The biaxial strain in the (0001) plane is to be found at which Si4PbC5 (R3m) has a minimum direct gap of 2.465 eV, within 0.009 eV. Calculations are done with GFN1-xTB in tblite 0.8.0. The available settings are limited to -1.2, 0, +1.2 and +2.4 %.

First, +1.2 % is tried, giving 2.420 eV. This is too low. With one run, the direction is not yet known, so a second run is made at 0 %, giving 2.357 eV. A straight line through the last two runs reaches the target at about +2.1 %. The nearest available setting, +2.4 %, gives 2.467 eV. The target of 2.465 eV is met within the tolerance. The search is complete after three runs.